# Finding the biaxial strain in the (0001) plane that sets the volume per atom of ZnHgTeS (P3m1)

The volume per atom of ZnHgTeS (P3m1) should come to 28.81 Å³, give or take 0.04 Å³. We vary the biaxial strain in the (0001) plane and compute the volume per atom with PET-OMat-S in UPET. Calculations exist for -0.75, 0, +0.75 and +1.5 % and for no other settings.

We start at 0 %. The result is 28.23 Å³. The current value is too low, and stretching a crystal usually gives it more volume. We therefore try +0.75 % and get 28.53 Å³. The linear estimate is about +1.45 %. We use +1.5 %, the nearest setting, and obtain 28.82 Å³. The result meets the tolerance. We stop here.